### Finding the strain along [0001] under uniaxial stress that gives SiC (P3m1) the wanted mean nearest-neighbour distance

The question is at which strain along [0001] under uniaxial stress the mean nearest-neighbour distance of SiC (P3m1) reaches 1.8763 Å, within 0.0020 Å. We answer it with EDIP calculations in LAMMPS 22 Jul 2025. We can only run the calculation at a fixed set of settings, namely -3.6, -2.4, -1.2 and 0 %.

The first run, at −2.4 %, gives 1.8617 Å.

The current value is too low. It is known that stretching a crystal usually moves its atoms apart. Following that, the next setting is 0 %, with a result of 1.8889 Å.

A linear estimate from the last two points puts the target near −1.1 %. So we go to −1.2 %, the closest available setting, and get 1.8753 Å.

That is within the tolerance, so the search ends here, after three runs.